The target is a strain normal to the plane of 1.44 % for CdTe (zinc blende), to within 0.30 %. Runs with LDA in GPAW 26.7.0 at different values of the biaxial strain in the (001) plane are used to locate it. Only the settings -2, -1, +1 and +2 % were available for the runs.

The first run, at +1 %, gives -1.37 %.

Because a crystal that is stretched in a plane usually gets thinner across it, a result that is too low tells us which side of the range to try next. We therefore choose -1 % and obtain 1.35 %. This lies within the tolerance, which completes the search.